There are 11 crystals of space group P-6m2 to choose from. The target is an elastic constant C44 of 138.28 GPa, with a tolerance of 6.00 GPa. The candidates are calculated one after another with PET-OMAD-S in UPET.

The table below lists the mean nearest-neighbour distance of each candidate. These values come from earlier calculations.

```
candidate,mean nearest-neighbour distance (Å)
ZrTaNb2N4,2.189
ScTi6W,2.849
Ta2VN3,2.151
TaNbIr6,2.721
ZrHfN2,2.253
BaAlSi,2.833
ScTi6Ta,2.864
Cs2GeCS,2.670
KIn6Ag4,2.896
Al4AsPS3,2.423
Cu2AgSn,2.530
```

We use a trend to guide the search. For crystals of space group P-6m2, earlier results link a larger mean nearest-neighbour distance to a lower elastic constant C44 in most cases.

1. The search begins with Al4AsPS3. Its elastic constant C44 is 2.56 GPa.
2. Since the value is too low, the search moves to a smaller mean nearest-neighbour distance. The next candidate is Ta2VN3, with 2.151 Å. It gives 193.64 GPa.
3. I drew a straight line through the last two results. It meets the target at a mean nearest-neighbour distance of roughly 2.230 Å. ZrHfN2 is nearest to this, with 2.253 Å, and gives 140.27 GPa.

This crystal meets the target. No further candidates need to be checked.